This search fixes the share of Pb replaced by Sn for which La4Pb3 (I-43d) reaches a density of 6.7 g/cm³, give or take 0.1 g/cm³. Calculations: MACE-MPA-0, MACE. We can run the calculations only at 0, 16.7, 66.7, 83.3 and 100 %.

The run at 66.7 % gives 7.0 g/cm³. The result lies above the target. To find out which way to go, we run at 16.7 % and get 7.8 g/cm³. From the last two runs a straight line gives roughly 85 %. We take 83.3 % as the nearest setting. Result: 6.7 g/cm³. That is within the tolerance. The search takes three runs in total.